Question: which of 9 crystals of space group Pc that contain oxygen has a density of 4.403 g/cm³, within 0.300 g/cm³? We calculate the density with PBEsol in VASP, one candidate at a time.

The mean atomic mass is known for all candidates. Here it is:

```
candidate  mean atomic mass (u)
Al3InO6                    29.2
Na2BeSiO4                  18.4
ZnAg2SiO4                  46.7
HfWN2O2                    70.4
HfWO4                      71.1
TiWO4                      49.3
ZrWO4                      56.5
ScNbO4                     33.6
LuTaO4                     70.0
```

For crystals of space group Pc that contain oxygen, earlier results point one way: a higher mean atomic mass mostly comes with a higher density. The choice of candidate follows this.

First candidate: ZrWO4. Its density comes out at 8.575 g/cm³. Above target. Next is Al3InO6, with a lower mean atomic mass of 29.2 u. Result: 5.263 g/cm³. Join the last two results with a straight line and the target falls at a mean atomic mass near 22.1 u. We take Na2BeSiO4, with 18.4 u, and get 2.836 g/cm³. So this is where the search stops. Going by the results so far and the rule we used to pick candidates, the crystal we want should have a mean atomic mass between 18.4 u and 29.2 u. None of the untried candidates falls in that range. The closest we got was Al3InO6's, at 5.263 g/cm³.